Crystals of space group P4/mmm that contain hydrogen screened for a target density

We search 14 crystals of space group P4/mmm that contain hydrogen for a density of 4.1 g/cm³, within 0.1 g/cm³. Each candidate needs its own calculation. These use PBE in VASP.

Each candidate comes with a known mean atomic mass. Here are the values.

| candidate | mean atomic mass (u) |
|---|---|
| TlHF2 | 61 |
| K2LiFeH6 | 15 |
| CdPbH4 | 54 |
| NaSnHBr2 | 61 |
| AlTlH4 | 39 |
| TlH2F | 56 |
| RbNaH2 | 28 |
| K2FeCuH6 | 20 |
| PrYH6 | 29 |
| InHF2 | 38 |
| SiH2S | 16 |
| SrMgH4 | 19 |
| GaHF2 | 27 |
| SiTeH2 | 39 |

Among crystals of space group P4/mmm that contain hydrogen, a higher mean atomic mass mostly goes with a higher density. This is known from earlier results. It guides the choice of candidates.

First comes K2LiFeH6. The calculated density is 2.1 g/cm³. We are below the target. Next is InHF2, with a higher mean atomic mass of 38 u. Its result is 3.8 g/cm³. The last result is too low. We therefore try SiTeH2, whose mean atomic mass of 39 u is higher. This gives 4.1 g/cm³. The tolerance is met. We have found the crystal we were looking for.